Among 8 crystals with the rutile structure, we want one whose band gap is 12.89 eV, within 0.20 eV. The band gap is calculated for each candidate in turn, with G0W0@PBE in VASP. The geometries were taken as relaxed with PBE, a different method from the one used for these results.

For reference, the known values of mean atomic mass are:

```
candidate,mean atomic mass (u)
HfO2,70.16
CaF2,26.02
ZrO2,41.07
BeF2,15.67
MgF2,20.77
MgCl2,31.74
ZnF2,34.46
CdF2,50.14
```

Earlier results for crystals with the rutile structure show that a higher mean atomic mass mostly goes with a smaller band gap. We use that to guide the choice.

1. We start with ZrO2. Its band gap is 5.05 eV.
2. Since the value is too low, we try BeF2, which has a lower mean atomic mass of 15.67 u. Result: 12.81 eV.

The search is done, since this crystal is the match. Total: two runs.